### On locating a prescribed elastic constant C44 among crystals of space group R-3m

Among 10 crystals of space group R-3m, a crystal is sought whose elastic constant C44 is 40 GPa, to within 3 GPa. For this purpose the elastic constant C44 is calculated candidate by candidate with MACE-MPA-0 using MACE 0.3.16. The table below lists the mean nearest-neighbour distance of the candidates, as obtained in earlier calculations.

```
candidate   mean nearest-neighbour distance (Å)
Si4Ge                                    2.3733
Co3AgW2                                  2.5311
YSc2InN4                                 2.3161
Ni3Ag2                                   2.5507
Pb5SeS4                                  3.0228
Hf2CO                                    2.2660
Na2Li4InSb                               2.9789
Co3PtSiS2                                2.2777
Ta3Fe3S8                                 2.2831
HfNb4C5                                  2.2603
```

The selection makes use of the observation, from earlier results for crystals of space group R-3m, that a larger mean nearest-neighbour distance is mostly accompanied by a lower elastic constant C44.

1. A value of 54 GPa results for Co3PtSiS2, the first candidate.
2. The value is too high. The next candidate is therefore Si4Ge, whose mean nearest-neighbour distance is larger, at 2.3733 Å, and for which 41 GPa is obtained.

The target of 40 GPa is met within the tolerance, and the search among the crystals ends here.